For Sc4AlGaIn2N8 (Cm), the strain along [010] under uniaxial stress is adjusted until the volume per atom comes to 11.08 Å³, within 0.01 Å³. The volume per atom is calculated with MACE-MPA-0+D3(BJ) in MACE. Runs are available only at 0, +1.5, +3 and +4.5 %.

The search starts at +4.5 %. The result is 11.26 Å³. The last result was too high. The next setting was chosen on the side indicated by a known effect. That effect is that stretching a crystal usually gives it more volume. With +3 %, the value is 11.17 Å³. A linear estimate from the last two runs puts the target near +1.5 %. The closest setting is +1.5 %, which gives 11.08 Å³. The target of 11.08 Å³ is reached within the tolerance. The search ends here after three runs.

All runs are listed below in the order they were made.

```
strain (%),volume per atom (Å³)
4.5,11.26
3,11.17
1.5,11.08
```